Here the pressure serves as the setting to be tuned. The goal is a lattice parameter a of 5.171 Å for KHgCl3 (cubic perovskite), within 0.005 Å, as calculated with PET-MAD-S 1.6 in UPET. The available runs cover the settings 0, 0.5, 1 and 2 GPa. No other setting can be run.

The search begins at 0 GPa, which gives 5.267 Å. It is known that pressure usually shortens the lattice parameters. With the current value too high, this fixes the side on which the next setting lies. The run at 1 GPa gave 5.216 Å. A linear estimate from the last two results points to about 1.88 GPa. The run at 2 GPa, the closest available setting, gives 5.172 Å. The target was 5.171 Å, and this result lies within the tolerance. The search therefore ends.